For MnAl (P4/mmm), the biaxial strain in the (001) plane is varied until the volume per atom lies within 0.020 Å³ of 12.431 Å³. The volume per atom at each setting is calculated with PBEsol in VASP 6.6.1. Runs are available only at -1.2, 0, +1.2 and +2.4 %.

Run 1 at +2.4 %: 12.642 Å³.

Because stretching a crystal usually gives it more volume, a value that is too high calls for a move toward +1.2 %. That run gives 12.535 Å³.

A straight line through the last two runs reaches the target at about 0.0 %. The nearest available setting, 0 %, gives 12.428 Å³.

This meets the target of 12.431 Å³ within the allowed deviation. No further runs are needed.